This section determines the pressure for which the Grüneisen parameter of Al2Ru (Fddd) is 1.65 within 0.01. All runs use PBEsol in VASP. Runs are available at 0, 2, 4 and 8 GPa and at no intermediate or further settings.

The run at 0 GPa is the first and gives 1.67. With the first run at the edge of the range giving too high a value, the search could only move in one direction. 4 GPa was therefore used next and gave 1.62. The straight line through the two most recent results crosses the target at about 1.6 GPa. At 2 GPa, the nearest setting available, the result is 1.65. This meets the target within the tolerance. The search stops here, with three runs made in total.